## On finding a specified elastic constant C11 among crystals of space group P4/mmm that contain tin

One of 11 crystals of space group P4/mmm that contain tin is to be identified whose elastic constant C11 comes to 79.31 GPa, within 8.00 GPa. The candidates are calculated in turn with SevenNet-0 in SevenNet. The mean nearest-neighbour distance of each candidate is known from earlier calculations and is listed in the following table.

| candidate | mean nearest-neighbour distance (Å) |
|---|---|
| Y2CoSn8 | 2.99 |
| Ca2TaSnO6 | 2.19 |
| Mn6InSnC2 | 2.12 |
| BaHfSnPbO6 | 2.25 |
| Ba2NbSnO6 | 2.25 |
| GaFe6Sn | 2.57 |
| CaSn2PbO6 | 2.21 |
| ZrSnPb2O6 | 2.24 |
| CaSnSO2 | 2.30 |
| SrCa6Sn | 3.59 |
| Mn6GeSnC2 | 2.06 |

Among crystals of space group P4/mmm that contain tin, a larger mean nearest-neighbour distance has mostly gone with a lower elastic constant C11 in earlier results, and the choice is made accordingly.

BaHfSnPbO6 is calculated first and gives 279.75 GPa.

This is too high, so a crystal with a larger mean nearest-neighbour distance is taken next: SrCa6Sn, with a mean nearest-neighbour distance of 3.59 Å. It gives 24.19 GPa.

Too low a result calls for a smaller mean nearest-neighbour distance. The candidate Y2CoSn8, at 2.99 Å, gives 76.81 GPa.

The target is met by Y2CoSn8, whose result is 76.81 GPa. In all, three runs were required.